Selecting from crystals of space group Pm-3m that contain selenium by density

This search identifies, among 13 crystals of space group Pm-3m that contain selenium, a crystal whose density equals 6.51 g/cm³ within 0.10 g/cm³, calculating one candidate at a time (PBEsol, GPAW 26.7.0). Known values of mean atomic mass for all candidates are given below.

```
candidate	mean atomic mass (u)
Sr4SeS3	66
Mg4Se3O	44
Mg4SeO3	28
Ca4Te3Se	78
Zn4Se3S	66
Y3BiSe4	99
Ba4TeSe3	114
Pb4TeSe3	149
Cd4Se3S	90
Te3Se5	97
Ca4TeSe3	66
Ge4Se3S	70
Se	79
```

Earlier results show that crystals of space group Pm-3m that contain selenium with a higher mean atomic mass mostly have a higher density. The selection follows this trend. The calculation begins with Sr4SeS3 and yields 3.96 g/cm³. This is too low, so a crystal with a higher mean atomic mass follows: Y3BiSe4 (99 u), giving 6.69 g/cm³. Joining the last two results by a straight line gives a mean atomic mass of about 97 u for the target. Te3Se5, with 97 u, is nearest and gives 6.45 g/cm³. The search stops here: this is the crystal sought.